# Target density of ZrTaPb2O6 (P4/mmm): scan over biaxial strain in the (001) plane

At which biaxial strain in the (001) plane does the density of ZrTaPb2O6 (P4/mmm) come to 9.52 g/cm³, within 0.02 g/cm³? Runs with r2SCAN in GPAW were made to find out. No runs were possible between or beyond the listed settings, which were -2.25, -1.5, -0.75 and 0 %.

The search began at 0 %, which gave 9.39 g/cm³.
The next setting, -1.5 %, was chosen on the side indicated by the fact that stretching a crystal usually lowers its density, as the value so far was too low. It gave 9.58 g/cm³.
A linear estimate from the last two runs put the target at about -1.03 %. The run was made at -0.75 %, the nearest available, and gave 9.48 g/cm³.
Between the neighbouring settings -1.5 % and -0.75 % the result passed through 9.52 g/cm³, but no available setting came within the tolerance. The closest result, 9.48 g/cm³, came from -0.75 %. A linear estimate put the crossing at about -1.05 %.